We have 12 crystals of space group P4mm that contain arsenic and want one with a lattice parameter a of 5.752 Å, give or take 0.060 Å. Each candidate gets its own r2SCAN calculation in VASP.

The mean atomic mass of every candidate is already known, as the table below lists.

```json
[
  {"candidate": "BaHg2AsP", "mean atomic mass (u)": 128.9},
  {"candidate": "Ru4AsP", "mean atomic mass (u)": 85.0},
  {"candidate": "BaMg2AsP", "mean atomic mass (u)": 58.4},
  {"candidate": "BaCd2AsP", "mean atomic mass (u)": 93.6},
  {"candidate": "BaSn2AsP", "mean atomic mass (u)": 96.1},
  {"candidate": "CaLi2ZrAs4", "mean atomic mass (u)": 55.6},
  {"candidate": "YMg2AsC", "mean atomic mass (u)": 44.9},
  {"candidate": "KIn2AsC", "mean atomic mass (u)": 71.1},
  {"candidate": "BaZn2AsP", "mean atomic mass (u)": 74.8},
  {"candidate": "Sr2Pd4SbAs2P", "mean atomic mass (u)": 90.3},
  {"candidate": "GaInSbAs", "mean atomic mass (u)": 95.3},
  {"candidate": "In2SbAs", "mean atomic mass (u)": 106.6}
]
```

Earlier results for crystals of space group P4mm that contain arsenic show that those with a higher mean atomic mass mostly have a larger lattice parameter a as well. This trend guides the choice of candidates.

We begin with BaZn2AsP, which gives 4.218 Å.

That is too low, so we pick a crystal with a higher mean atomic mass: In2SbAs, with 106.6 u. It gives 5.742 Å.

This crystal fits the target, and the search finishes after two runs.